The task was to find which of 15 crystals that contain aluminium had a formation energy of −1.548 eV/atom, within 0.100 eV/atom. The formation energy was calculated with PBE in Quantum ESPRESSO for one candidate at a time.

The table below gives the mean atomic mass of every candidate, which was known before the search.

\begin{tabular}{lr}
\hline
candidate & mean atomic mass (u) \\
\hline
AlGaF6 (R-3) & 26.3 \\
Zr2HfAl (Heusler) & 97.0 \\
AlGaIn2Sb4 (Pm) & 101.7 \\
AlSb (zinc blende) & 74.4 \\
AlGa3As2N2 (Cm) & 51.8 \\
AlGaIn4P6 (Cm) & 61.8 \\
AlIn4Sb4As (R3m) & 104.8 \\
Y3Sc2Al2N7 (R3m) & 36.3 \\
AlGaIn2As2N2 (P2) & 63.0 \\
LuAlO3 (Cm) & 50.0 \\
Al2In3Sb3P2 (Imm2) & 82.6 \\
AlIn5Sb6 (P3m1) & 111.0 \\
Zr10Al3Sb3 (P-62m) & 84.9 \\
Ti3AlO6 (R3) & 26.7 \\
AlW4C3 (P6\_3/mmc) & 99.8 \\
\hline
\end{tabular}

For crystals that contain aluminium, earlier results had shown that a higher mean atomic mass mostly went with a higher formation energy. The next candidate was chosen with this in mind.

1. The first candidate was AlW4C3, with a calculated formation energy of 0.143 eV/atom.
2. The value was too high. The next candidate therefore had a lower mean atomic mass: AlGaIn4P6, with 61.8 u, which gave −0.319 eV/atom.
3. To bring the value down, a candidate with a lower mean atomic mass was needed. The choice was Y3Sc2Al2N7, at 36.3 u, and its result was −1.481 eV/atom.

This matched the target of −1.548 eV/atom, and the search was stopped.